**Screening crystals of space group P3m1 for a target band gap**

The goal was to identify which of 14 crystals of space group P3m1 has a band gap of 1.210 eV to within 0.080 eV. For this purpose, the band gap was calculated with G0W0@PBEsol in VASP, one candidate after another. The geometries underlying these results were relaxed with r2SCAN in a preceding step. As a guide to the search, the table below lists the mean atomic mass of each candidate, which is already known.

| candidate | mean atomic mass (u) |
|---|---|
| MgZn3O4 | 35.56 |
| SiC5 | 14.69 |
| Cd3HgSe2S2 | 94.99 |
| Ga2InBN4 | 40.14 |
| AlInP2 | 50.94 |
| SiGe5 | 65.21 |
| SiGe3 | 61.49 |
| Zn4Te2SeS | 78.47 |
| InAlN2 | 42.45 |
| Zn3BeS4 | 41.67 |
| GeC | 42.32 |
| AlBPN | 20.69 |
| AlInAs2 | 72.91 |
| Cd4SeS3 | 78.10 |

Earlier results for crystals of space group P3m1 show that those with a higher mean atomic mass mostly have a smaller band gap, and this trend guided the choice among the candidates.

For the first candidate, MgZn3O4, we obtain a band gap of 2.543 eV.

The value exceeds the target, and we therefore selected AlInAs2, whose mean atomic mass of 72.91 u is higher. Its calculation gives 1.194 eV.

Its value matches the target of 1.210 eV within the tolerance, so this is the crystal that was sought.